### Finding a crystal with a given density among crystals of space group P6_3/mmc

Goal: a density of 6.088 g/cm³ (tolerance 0.300 g/cm³) among 14 crystals of space group P6_3/mmc. Method: AM05 in VASP 6.6.1, one candidate per run. I list the candidates with their mean atomic mass, which was available before the search.

| candidate | mean atomic mass (u) |
|---|---|
| Nb2AlC | 56.2 |
| Mn3Ge | 59.4 |
| Al2GeC | 34.7 |
| LiSiPb | 80.7 |
| AlN | 20.5 |
| Pt2Ge | 154.3 |
| Nb2SbC | 79.9 |
| Pd2Ge | 95.2 |
| Si | 28.1 |
| Li3As | 23.9 |
| C | 12.0 |
| AlCuO2 | 30.6 |
| GaCuO2 | 41.3 |
| Nb2PC | 57.2 |

For crystals of space group P6_3/mmc, earlier results show that a higher mean atomic mass mostly goes with a higher density, and I choose the next candidate on that basis. My first calculation was for Nb2PC. It gave 7.090 g/cm³. To bring the value down, I picked GaCuO2, with a lower mean atomic mass (41.3 u), and got 6.258 g/cm³. With this result inside the tolerance, I have found the crystal, after two runs.